## On the dependence of the volume per atom of Si6GeSnC4 (Cm) on biaxial strain in the (001) plane

The question taken up next concerns Si6GeSnC4 (Cm): which biaxial strain in the (001) plane gives it a volume per atom of 14.06 Å³, to within 0.02 Å³? It is settled by calculations with PET-OMat-S in UPET 0.3.1. Calculations are available at -0.5, 0, +0.5 and +1 % and at no other settings.

A first calculation is made at 0 % and returns 13.87 Å³. With the current result too low, the next step follows from the fact that stretching a crystal usually gives it more volume. That step is +1 %, and its value is 14.07 Å³. With this result inside the tolerance, the search stops here, having taken two runs.